HSE06 calculations in the unnamed plane-wave code are used to find the strain along [001] under uniaxial stress at which Ba2TiRuO6 (P4/mmm) has a volume per atom of 12.73 Å³, to within 0.01 Å³. Runs are limited to 0, +0.8, +1.6 and +2.4 %.

At 0 % the calculation gives 12.61 Å³.

The value so far is too low. Since stretching a crystal usually gives it more volume, the next setting is +0.8 %, which gives 12.67 Å³.

Drawing a straight line through the last two results gives about +1.60 %. +1.6 % is the nearest setting and yields 12.72 Å³.

That lies close enough to the target of 12.73 Å³, and the search stops here after three runs.